Search over biaxial strain in the (100) plane for the target mean nearest-neighbour distance of HfGeSn2O8 (Pmmm)

At what biaxial strain in the (100) plane does the mean nearest-neighbour distance of HfGeSn2O8 (Pmmm) reach 1.9830 Å, within 0.0020 Å? Calculations with PBEsol in VASP 6.6.1 were used to find out. Calculations are available only at the following settings: -1.6, -0.8, 0, +0.8 and +1.6 %.

The search begins at -0.8 %, which gives 1.9930 Å. The value so far is too high. Since stretching a crystal usually moves its atoms apart, the next setting to try is -1.6 %, which gives 1.9822 Å. That is close enough to the target of 1.9830 Å, and the search ends.